Goal: among 11 crystals that contain hafnium, find one with a band gap of 4.51 eV, within 0.10 eV. Band gap is calculated one candidate at a time with HSE06 in VASP. The crystal structures used here had been relaxed with PBEsol.

The table lists the known mean atomic mass of each candidate.

```
candidate  structure  mean atomic mass (u)
Zr2HfTiO8        I-4                 44.73
HfGe3O8         Amm2                 43.70
HfGe3O8         P2/m                 43.70
ZrHf2TiO8      P-42m                 52.01
Hf3SiO8         Cmmm                 57.63
ZrHf2GeO8         Pm                 54.07
Hf3CrN4        Pm-3m                 80.44
HfTiPb2O6       I4/m                 73.68
Sr2ZrHfO6     P4/mbm                 54.09
Hf2GeN4       P2_1/m                 69.38
ZrHfS4        P2_1/m                 66.33
```

For crystals that contain hafnium, a higher mean atomic mass has mostly gone with a smaller band gap in earlier results. That trend steers the selection.

1. Zr2HfTiO8 is run first and gives 5.05 eV.
2. Result too high. Next candidate ZrHf2TiO8, mean atomic mass 52.01 u, higher than before. Result 5.18 eV.
3. Against expectation, ZrHf2TiO8 lands further from the target. So mean atomic mass is not the only factor. Result too high. Next candidate Hf3SiO8, mean atomic mass 57.63 u, higher than before. Result 4.45 eV.

4.45 eV for Hf3SiO8 is within tolerance. Three runs in all.